### The lattice parameter a of crystals with the wurtzite structure and a search for a chosen value

The task is to pick, from 11 crystals with the wurtzite structure, one with a lattice parameter a of 3.1179 Å, allowing 0.0700 Å either way. The lattice parameter a of each candidate is calculated with SevenNet-0 in SevenNet, one at a time.

The table below gives the known mean atomic mass of each candidate.

```
candidate  mean atomic mass (u)
MgTe                       76.0
InSb                      118.3
WN                         98.9
ZnSe                       72.2
AlN                        20.5
CdTe                      120.0
InC                        63.4
ZnTe                       96.5
InAs                       94.9
BeO                        12.5
SiSn                       73.4
```

Our choice was guided by earlier results for crystals with the wurtzite structure, which show that those with a higher mean atomic mass mostly also have a larger lattice parameter a.

The calculation for InC, the first candidate, gives 3.6963 Å. Since we are above the target, we look for a lower mean atomic mass. For AlN it is 20.5 u, and the result is 3.1277 Å. This crystal fulfils the target of 3.1179 Å. It is the one we were looking for, found after two runs.